## Finding the strain along [010] under uniaxial stress that gives InWO4 (Cmmm) its wanted volume per atom

We ask at which strain along [010] under uniaxial stress the volume per atom of InWO4 (Cmmm) reaches 12.02 Å³, within 0.01 Å³, and answer this with calculations using PBEsol in VASP. Runs are available at -2, -1, 0, +1 and +2 % and at no other settings.

At 0 %, the first calculation yields 12.09 Å³. The value so far is too high. Since stretching a crystal usually gives it more volume, the search moves to -2 %, which gives 11.96 Å³. Drawing a straight line through the two latest results puts the target near -1.1 %. At -1 %, the closest setting on offer, the result is 12.02 Å³. This is within the tolerance of the target value, so the search ends.